The question: which of 9 crystals of three elements has a bulk modulus of 272 GPa, within 9 GPa? The bulk modulus is calculated with PBE in CP2K, one candidate at a time. The following table lists the mean nearest-neighbour distance of the candidates. All values come from earlier calculations.

```json
[
  {"candidate": "AlNi2Mo (Heusler)", "mean nearest-neighbour distance (Å)": 2.56},
  {"candidate": "Co3IrSi4 (R3)", "mean nearest-neighbour distance (Å)": 2.34},
  {"candidate": "Al4P2S3 (P-6m2)", "mean nearest-neighbour distance (Å)": 2.41},
  {"candidate": "Ge4Te3S (Pm-3m)", "mean nearest-neighbour distance (Å)": 2.96},
  {"candidate": "ZnAl2Se4 (I-4)", "mean nearest-neighbour distance (Å)": 2.44},
  {"candidate": "TaNbC2 (P4/mmm)", "mean nearest-neighbour distance (Å)": 2.24},
  {"candidate": "ZrCdN2 (R-3m)", "mean nearest-neighbour distance (Å)": 2.31},
  {"candidate": "ZnCd2Te3 (P3m1)", "mean nearest-neighbour distance (Å)": 2.79},
  {"candidate": "Pd8PI (P-4)", "mean nearest-neighbour distance (Å)": 2.42}
]
```

For crystals of three elements, mean nearest-neighbour distance and bulk modulus tend to move in opposite directions. A larger mean nearest-neighbour distance mostly means a lower bulk modulus. This trend steers the search.

Starting with ZnAl2Se4, we obtain 40 GPa.

The last result is too low. So the next candidate has a smaller mean nearest-neighbour distance: TaNbC2, at 2.24 Å. It gives 313 GPa.

Drawing a straight line through the last two results gives about 2.27 Å for the mean nearest-neighbour distance. Of those left, ZrCdN2 (2.31 Å) is nearest: 168 GPa.

The search ends here without a match. From the results so far and the rule that guided the search, the wanted crystal should have a mean nearest-neighbour distance between 2.24 Å and 2.31 Å. None of the untried candidates has a mean nearest-neighbour distance in that range. The closest result was that of TaNbC2, at 313 GPa.